# Search among crystals of space group Pn-3m for a specified maximum zone-centre phonon frequency without LO shift

For 13 crystals of space group Pn-3m, the task is to find one whose maximum zone-centre phonon frequency without LO shift equals 351 cm⁻¹ within 10 cm⁻¹, by calculating the maximum zone-centre phonon frequency without LO shift of single candidates in MACE 0.3.16 with MACE-MPA-0. The mean nearest-neighbour distance of each candidate is known from earlier calculations and is listed below.

```
candidate  mean nearest-neighbour distance (Å)
K3LiO2                                  2.7020
Li2O                                    1.8363
Hg2O                                    2.2935
Hg3P2                                   2.7501
LiCu3O2                                 2.2019
Pd2Si3Ge                                2.5532
Cu2O                                    1.8584
Ni2Si3Ge                                2.3960
Na2O                                    2.1749
Ru2Si3Ge                                2.4861
LiAg3O2                                 2.4450
Ag2O                                    2.0930
Rb3LiO2                                 2.8584
```

Earlier results for crystals of space group Pn-3m show that those with a larger mean nearest-neighbour distance mostly have a lower maximum zone-centre phonon frequency without LO shift. This is used to guide the choice of candidates. Starting with LiAg3O2, a value of 311 cm⁻¹ was obtained. Being below the target, the result points to a smaller mean nearest-neighbour distance. For Ni2Si3Ge (mean nearest-neighbour distance 2.3960 Å), the calculation gave 304 cm⁻¹. The value obtained for Ni2Si3Ge runs counter to the rule of thumb, indicating that the mean nearest-neighbour distance is not all that matters. The search is therefore continued. As the last result is too low, Hg2O, with a smaller mean nearest-neighbour distance (2.2935 Å), was calculated next and gave 259 cm⁻¹. Against the expected trend, Hg2O moved the value further from the target. Factors other than the mean nearest-neighbour distance therefore play a part, and the search goes on. To bring the value up, the next pick had a smaller mean nearest-neighbour distance. It was Ag2O, whose mean nearest-neighbour distance was 2.0930 Å, and the result was 479 cm⁻¹. A linear estimate from the last two points places the target near a mean nearest-neighbour distance of 2.2097 Å. The closest remaining candidate is LiCu3O2, at 2.2019 Å, which yielded 344 cm⁻¹. This is within the tolerance of the target, so this crystal is the one sought, and the search was ended after five runs.